Calculations with VASP 6.6.1 at the r2SCAN level were used to find the strain along [010] under uniaxial stress for which the volume per atom of HfTi4N5 (Immm) lies within 0.01 Å³ of 9.95 Å³. Only a fixed set of settings could be run, namely -0.5, 0, +0.5 and +1 %.

My first calculation was made at 0 % and gave 9.99 Å³.

The last result was too high, and because stretching a crystal usually gives it more volume, the following run used −0.5 %. It returned 9.96 Å³.

Since this value lies within the tolerance, no further runs were needed, and the search took two runs in total.